Finding the strain along [100] under uniaxial stress that gives CsPbIBr2 (Amm2) the wanted effective electron mass

My target is an effective electron mass of 0.204 mₑ for CsPbIBr2 (Amm2), with a tolerance of 0.001 mₑ. I vary the strain along [100] under uniaxial stress and calculate each setting with PBEsol in VASP. My runs are restricted to -1.5, 0, +1.5 and +3 %.

At +3 % I get 0.200 mₑ.
First run: extreme setting, value too low. Remaining settings lie on one side. Run at +1.5 % gives 0.206 mₑ.
No setting meets the tolerance. The target of 0.204 mₑ lies between the results for +1.5 % and +3 %, which are neighbours among the available settings, but neither result is close enough. The closer of the two is +1.5 %, at 0.206 mₑ. A straight line between the two results reaches the target at about +2.0 %.